The question here is which of 11 crystals of three elements has a density of 4.8 g/cm³, within 0.2 g/cm³. The density is calculated for one candidate at a time with AM05 in VASP. Each candidate's mean atomic mass is known in advance, as the following table shows.

| candidate | mean atomic mass (u) |
|---|---|
| CuAuSn (I4/mmm) | 126.41 |
| In2NiS4 (spinel) | 59.51 |
| Cs2TiCl6 (Fm-3m) | 58.49 |
| Ta3VS10 (Amm2) | 65.31 |
| ZrCrN2 (P-6m2) | 42.81 |
| CoNiP2 (P4/mmm) | 44.89 |
| AlAgS2 (I-42d) | 49.74 |
| CaLiGa (P-6m2) | 38.91 |
| GaIn4N5 (R-3m) | 59.90 |
| MgSiAs2 (I-42d) | 50.56 |
| TiSiO4 (F-43m) | 23.32 |

For crystals of three elements, earlier results indicate that a higher mean atomic mass usually comes with a higher density. The search uses this as a guide.

For AlAgS2, the first candidate, the density comes out as 4.0 g/cm³.

Since the value is too low, a crystal with a higher mean atomic mass is chosen next. This is In2NiS4, with 59.51 u, and it gives 4.9 g/cm³.

Since the result is close enough to the target of 4.8 g/cm³, this is the crystal sought, found after two runs.